**The strain normal to the plane of Al7InN8 (P3m1) as we varied the biaxial strain in the (10-10) plane**

We wanted to find the biaxial strain in the (10-10) plane at which Al7InN8 (P3m1) had a strain normal to the plane of -1.344 %, give or take 0.100 %. For that we ran MACE-MPA-0+D3(BJ) in MACE. Only the settings -2, -1, +1 and +2 % are admissible for the calculations.

The first run, at -1 %, gave 0.690 %.

At this point the value was too high. We knew that a crystal that is stretched in a plane usually gets thinner across it, so we moved to +2 %, which gave -1.309 %. That landed within the tolerance, which ended the search.